The transverse strain of TiGa (P4/mmm) is to be brought to −0.7 %, within 0.1 %, by a suitable choice of strain along [001] under uniaxial stress. The calculations use r2SCAN in GPAW. Runs are possible at -2.4, -1.2, +1.2 and +2.4 %, and not at any setting in between.

The first run, at −1.2 %, gives 0.4 %.

Here the value is too high, and a crystal that is stretched in one direction usually shrinks across it. This points to +2.4 % as the next setting, which yields −0.7 %.

The target, −0.7 %, is reached within the tolerance, so the search ends.